This search goes through 13 crystals that contain indium to find a formation energy of −0.2451 eV/atom, within 0.0300 eV/atom. We calculate the formation energy with PBEsol in Quantum ESPRESSO for one crystal at a time.

For each candidate, the volume per atom is already known from earlier calculations:

```
candidate    structure  volume per atom (Å³)
AgInTe2           P3m1                  33.4
Sr2InTlCd4        R-3m                  25.5
InH2F           P4/mmm                  15.2
InAg7O4           P2/m                  17.6
AlGaIn2N4        P-42m                  13.1
In4Sb2AsP          R3m                  30.5
ScIn3N4          P-43m                  15.1
Al4Ga3InO12         R3                   9.4
In2CuAgCl8         P-4                  28.0
YInN2         I4_1/amd                  13.5
Na3InO2           Pmmm                  17.2
InTlBi2         P4/mmm                  29.2
Y2In3N5           R-3m                  13.2
```

Among crystals that contain indium, a larger volume per atom mostly goes with a higher formation energy, as earlier results show. The search uses this to choose its candidates. The first candidate, AgInTe2, gives −0.1460 eV/atom. A smaller volume per atom should bring the value down, so we try In4Sb2AsP (30.5 Å³) and find −0.0957 eV/atom. With In4Sb2AsP, the result departs from the target despite the rule of thumb, so the volume per atom alone does not settle it. A smaller volume per atom should bring the value down, so we try InTlBi2 (29.2 Å³) and find 0.0240 eV/atom. Against the rule of thumb, InTlBi2 takes us further from the target. The volume per atom does not decide the outcome alone. A smaller volume per atom should bring the value down, so we try Sr2InTlCd4 (25.5 Å³) and find −0.2565 eV/atom. That matches the target of −0.2451 eV/atom, and the search stops after four runs.